Search over share of Sn replaced by Ge for a target formation energy in MgSn3O4 (single layer)

The task is to find the share of Sn replaced by Ge at which the formation energy of MgSn3O4 (single layer) reaches -1.504 eV/atom, within 0.008 eV/atom, using PBEsol calculations in GPAW. Only the settings 0, 33.3, 66.7 and 100 % were available for the runs.

At 66.7 %, the first run yields -1.399 eV/atom. Since the value is above the target and a single run gives no direction, a second run follows at 33.3 %, giving -1.445 eV/atom. The last step went the right way but not far enough, so the next run is at 0 %, further on. It gives -1.501 eV/atom. This is within the tolerance, and the search ends after three runs.

All runs described above are listed below in the order in which they were made.

\begin{tabular}{lr}
\hline
share replaced (\%) & formation energy (eV/atom) \\
\hline
66.7 & -1.399 \\
33.3 & -1.445 \\
0 & -1.501 \\
\hline
\end{tabular}